### Search for a specified minimum direct gap in crystals of space group R-3m that contain oxygen

The aim is to find, among 8 crystals of space group R-3m that contain oxygen, one whose minimum direct gap equals 0.6 eV within 0.1 eV. Candidates are calculated one at a time with HSEsol, using VASP 6.6.1. The geometries entering these calculations had been relaxed with r2SCAN.

For each candidate, the mean atomic mass is available in advance, as listed below.

```
candidate	mean atomic mass (u)
Sc3Zn2AlO8	30.04
Zn2AlGa3O8	35.35
MgZnO2	30.42
GaCuO2	41.32
Mg4Zn3O7	28.95
LiInO2	38.44
TiRuBi2O6	66.29
Zn2AlIn3O8	45.01
```

For crystals of space group R-3m that contain oxygen, earlier results indicate that the minimum direct gap is mostly smaller where the mean atomic mass is higher. This trend guides the search.

For Zn2AlGa3O8, the first candidate, the minimum direct gap comes out as 4.7 eV. The value is too high. We therefore turn to TiRuBi2O6, whose mean atomic mass is higher at 66.29 u, and obtain 0.6 eV. This crystal meets the target, and no further candidates are examined.